Which of 10 crystals that contain chromium has a Young's modulus of 114.45 GPa, to within 8.00 GPa? The Young's modulus is obtained candidate by candidate from SevenNet-0 calculations in SevenNet 0.13.0.

The mean nearest-neighbour distance of every candidate is known from earlier calculations and is given in the following table.

| candidate | structure | mean nearest-neighbour distance (Å) |
|---|---|---|
| Ti4CrFe2Ir | R3m | 2.55 |
| Ti2CrN3 | Immm | 2.08 |
| HfCrC2 | R-3m | 2.15 |
| VCr2N3 | P-6m2 | 2.05 |
| TiCrC2 | R-3m | 2.07 |
| ZnCrGaFe | P4mm | 2.53 |
| TaCrC2 | R-3m | 2.14 |
| Cr2NiS4 | spinel | 2.24 |
| CrB2 | P6/mmm | 1.90 |
| Ti4CrFe2Cu | R3m | 2.54 |

Earlier results for crystals that contain chromium show that those with a larger mean nearest-neighbour distance mostly have a lower Young's modulus. This trend guides the choice of candidates.

The initial calculation, for VCr2N3, yields 283.74 GPa. Since the result is too high, ZnCrGaFe is chosen next for its larger mean nearest-neighbour distance (2.53 Å). Its calculation yields 118.49 GPa. This crystal is therefore the one sought, and the search ends.